## Search over biaxial strain in the (001) plane for a chosen density of LaNbO4 (C2/c)

I looked for the biaxial strain in the (001) plane that gives LaNbO4 (C2/c) a density of 6.14 g/cm³, allowing 0.01 g/cm³ either way. The calculations use PBEsol in VASP. The available runs cover -1.5, 0, +1.5 and +3 % and nothing in between.

My first calculation is at 0 %. It gives 6.04 g/cm³.

At this point the value was too low, and it is known that stretching a crystal usually lowers its density. Following that, I tried -1.5 %, which gave 6.14 g/cm³. That is within the tolerance, so I ended the search here after two runs.